This search varies the thickness of a film with (001) faces for ZrSi2 (Cmcm). The target is a work function of 4.02 eV, give or take 0.01 eV. The calculations use PBE in SIESTA. All structures come from an earlier relaxation with PBEsol. The runs are limited to 3.7, 5.5, 7.3 and 9.1 Å.

A run at 3.7 Å comes first. It gives 3.93 eV.

The first run at an extreme setting gave a value that was too low. This leaves settings on one side only. We therefore try 7.3 Å. The result is 4.04 eV.

The target is bracketed by the runs at 3.7 Å and 7.3 Å. We run at 5.5 Å in between and get 4.02 eV.

This is within the tolerance of the target, 4.02 eV. The search ends here, after three runs.

The table below lists all runs in the order they were made.

| thickness (Å) | work function (eV) |
|---|---|
| 3.7 | 3.93 |
| 7.3 | 4.04 |
| 5.5 | 4.02 |